The following runs, performed with PBE in VASP 6.6.1, seek the strain along [111] under uniaxial stress that brings the volume per atom of HfW2 (cubic Laves) to 18.66 Å³, with a tolerance of 0.01 Å³. Calculations are available only at the following settings: 0, +1, +2 and +3 %.

The first run, at 0 %, gives 18.42 Å³.

So far the result is too low. It is known that stretching a crystal usually gives it more volume. The search therefore moves to +2 %, which yields 18.58 Å³.

A straight line through the last two runs reaches the target at about +3.0 %. The nearest available setting is +3 %, which gives 18.66 Å³.

This value meets the target of 18.66 Å³ within the tolerance, which concludes the search.